The question is at what biaxial strain in the (001) plane the volume per atom of Ni4SiGeO8 (F-43m) equals 9.514 Å³, give or take 0.030 Å³. Each run is a PBE calculation in Quantum ESPRESSO 7.5. Calculations can be done at -4.5, -3, -1.5 and 0 % and at no other setting.

Run one is at 0 % and yields 9.930 Å³. We are too high at the moment. Since stretching a crystal usually gives it more volume, -3 % is the sensible next step. It comes out at 9.610 Å³. Drawing a straight line through the last two results gives roughly -3.9 %. The nearest setting we can use is -4.5 %, and it gives 9.454 Å³. No setting meets the target. -4.5 % and -3 % are neighbours, and 9.514 Å³ lies between their results, but neither is within the tolerance. The closest is -4.5 %, at 9.454 Å³. A straight line between the two reaches 9.514 Å³ at about -3.9 %.